Calculations with HSE06 in VASP are made one candidate at a time to find which of 15 sheets that contain iodine has an ionisation energy of 5.4 eV, within 0.1 eV. The geometries used here had been relaxed with PBEsol.

Earlier calculations give the following values of band gap for the candidates.

| candidate | band gap (eV) |
|---|---|
| GeI2 | 2.80 |
| Ge2IBr3 | 2.85 |
| GeSnPb6I16 | 2.82 |
| HgGeI4 | 1.69 |
| SbAsI6 | 2.69 |
| CrIO | 1.82 |
| Na2ReI4Br2 | 2.46 |
| Sb2PICl2 | 1.54 |
| SnPb3I8 | 2.85 |
| SnI2 | 2.67 |
| Bi2PICl2 | 1.90 |
| Na2ReI3Br3 | 2.54 |
| ScSbI6 | 3.06 |
| PbI2 | 3.28 |
| ZnGeI4 | 2.41 |

In earlier results for sheets that contain iodine, the ionisation energy is mostly higher when the band gap is larger. This relation is used to select the next candidate.

The first candidate is CrIO, with a calculated ionisation energy of 5.7 eV.

The result is too high. The next candidate, Sb2PICl2, has a smaller band gap (1.54 eV) and gives 5.4 eV.

This matches the target within the tolerance, so this crystal is the one sought.